At which strain along a shortest lattice vector under uniaxial stress does the mean nearest-neighbour distance of Pb2SeS (single layer) reach 2.751 Å, to within 0.001 Å? Calculations with MACE-MPA-0 in MACE can answer that. Not every setting is open to calculation. Runs can be carried out at 0, +1, +2 and +4 % only.

A first calculation is made at 0 %. It returns 2.754 Å. With the first run at a limit of the range and its value too high, the remaining candidates all lie on one side. Trying +2 % next gives 2.748 Å. By a linear estimate from the last two runs, the target lies near +1.0 %. The run at +1 %, the nearest setting available, gives 2.751 Å. That meets the target within the tolerance, so no further runs are needed.